# The volume per atom of crystals that contain tantalum and selection of a candidate with the target value

For a set of 11 crystals that contain tantalum, a candidate with a volume per atom of 14.142 Å³, within 0.200 Å³, was sought. The calculations were performed with SevenNet and SevenNet-l3i5+D3(BJ), one candidate at a time.

The candidates are listed below together with their known mean atomic mass.

```
candidate       structure  mean atomic mass (u)
LaScTaNbO8            I-4                  48.8
TaSbO5               P2/m                  54.7
Sc2TaNbO8            Cmmm                  41.0
Ta2O5                Pbam                  63.1
Ca2TaAlO6          P4/mmm                  38.4
ScTa2AlO8              P2                  46.8
LuYTa2O8               C2                  62.8
ScTaO4               C2/c                  48.3
BaTa2O6              Pbam                  66.1
Sr3TaGa3Si2O14       P321                  40.6
TaBi2SbO8            P2/c                  70.7
```

Among crystals that contain tantalum, a higher mean atomic mass has been found in earlier results to go mostly with a larger volume per atom, and the selection was guided accordingly.

The search was started with LaScTaNbO8, giving 12.573 Å³.

As the value was too low, TaSbO5 was taken next because of its higher mean atomic mass of 54.7 u. A value of 13.923 Å³ was obtained.

Since the value fell short of the target, LuYTa2O8, with a higher mean atomic mass of 62.8 u, was calculated next, yielding 12.076 Å³.

The value for LuYTa2O8 runs against the assumed trend and lies further from the target, which shows that more than the mean atomic mass is involved. Further candidates were considered. A crystal with a higher mean atomic mass was required, since the result was too low. For TaBi2SbO8, with 70.7 u, the calculation yielded 15.786 Å³.

Fitting a straight line to the last two results pointed to a mean atomic mass of about 67.2 u. Next was BaTa2O6, with 66.1 u, the nearest available. Result: 14.041 Å³.

Agreement within the tolerance was thereby obtained, and the search among the crystals was ended after five runs.